For SiGeN2O (P2_1), a minimum direct gap of 3.03 eV is wanted, within 0.01 eV. The thickness of a film with (001) faces that gives it is found from PBE calculations in VASP 6.6.1. Relaxation of the structures was done beforehand, with PBEsol. Calculations can be carried out at 4.8, 9.6, 14.4 and 19.2 Å, and at no other settings.

First, 4.8 Å is tried. It gives 2.80 eV.

Too low a value was returned by the first run. That run had been made at an extreme setting. For this reason the remaining candidates all lie on one side, and 14.4 Å is taken next. The result is 3.03 eV. The tolerance is met, so no further runs are needed.